Search for a target formation energy among crystals that contain scandium

This section searches 8 crystals that contain scandium for a formation energy of -2.0420 eV/atom, with a tolerance of 0.0800 eV/atom. The formation energy of each candidate is computed in turn with SIESTA at the PW91 level.

Values of the volume per atom from earlier calculations are available for the candidates and are summarised below.

```
candidate            volume per atom (Å³)
MgSc4ZnO8 (F-43m)                   12.22
ScS (rock salt)                     17.73
ScGaAs2 (P3m1)                      26.44
ScAl2 (cubic Laves)                 18.28
Sc2PCl3 (P4/mmm)                    22.93
ScAuO2 (R-3m)                       14.07
NaScNb2O6 (P4/mmm)                  12.65
KScSn2O6 (Pmm2)                     14.11
```

For crystals that contain scandium, earlier results indicate that the formation energy is mostly higher when the volume per atom is larger. This rule guided the next choice.

The first calculation is for ScAuO2 and gives -2.3646 eV/atom. The result is too low, so a crystal with a larger volume per atom is chosen next: KScSn2O6, with 14.11 Å³. It gives -2.0871 eV/atom. With this result the search is complete: this crystal is the one required.